# Target mean nearest-neighbour distance for Sr2HfSnO6 (I4/m): a scan over biaxial strain in the (001) plane

We seek the biaxial strain in the (001) plane for which the mean nearest-neighbour distance of Sr2HfSnO6 (I4/m) equals 2.1554 Å within 0.0007 Å. The calculations are done with PBEsol using VASP 6.6.1. Calculations could be carried out at -1.5, -1, -0.5 and 0 % and at no other settings.

We begin at 0 %. The result is 2.1643 Å. The value obtained so far is too high. Since stretching a crystal usually moves its atoms apart, the search moves to -0.5 %. This run gives 2.1603 Å. A straight line through the last two runs reaches the target at about -1.11 %. The nearest available setting is -1 %. It gives 2.1551 Å. The tolerance is met, and the search stops after three runs.